**Finding a suitable formation energy among crystals that contain titanium**

The aim is to find, among 11 crystals that contain titanium, a crystal with a formation energy of −0.93 eV/atom, allowing 0.06 eV/atom. Calculations with LDA in CP2K are done for one candidate after another. Earlier calculations give the mean nearest-neighbour distance of each candidate, as listed in the following table.

```
candidate      structure  mean nearest-neighbour distance (Å)
Ti3AlC2         P6_3/mmc                                2.196
TiSn3Te2Se2S4         Cm                                2.555
MgTi2Ga            I-4m2                                2.748
ZrTiSn2S8             P2                                2.447
ZrTiCo2As2         P-4m2                                2.419
TiSnPb2O6           Pmm2                                2.020
Zr3Ti3In2C2         P4mm                                2.309
ZrTiS4             P-3m1                                2.460
Ti5CN4              C2/m                                2.080
CdTiO3               R-3                                1.934
TiB2              P6/mmm                                1.931
```

The choice of candidates is guided by earlier results for crystals that contain titanium, in which a larger mean nearest-neighbour distance usually came with a higher formation energy.

1. For TiSn3Te2Se2S4, the first candidate, the calculated formation energy is −0.52 eV/atom.
2. This is too high, so a crystal with a smaller mean nearest-neighbour distance is chosen next: ZrTiCo2As2, with a mean nearest-neighbour distance of 2.419 Å. It gives −0.93 eV/atom.

That crystal meets the target within the tolerance, so the search concludes here, having taken two runs.